We sought the thickness of a film with (010) faces at which the surface energy of TaW (Cmmm) reached 2.557 J/m² to within 0.010 J/m², using SevenNet-0 calculations in SevenNet 0.13.0. The available runs covered 6.9, 9.3, 11.6 and 13.9 Å and no other settings.

We started at 11.6 Å, which gave 2.591 J/m².

The value was above the target, and the direction was not yet known, so we tried 6.9 Å next. This gave 3.059 J/m².

Since the step had gone in the wrong direction, we tried 13.9 Å on the other side and obtained 2.564 J/m².

This met the target of 2.557 J/m² within the tolerance after three runs in total.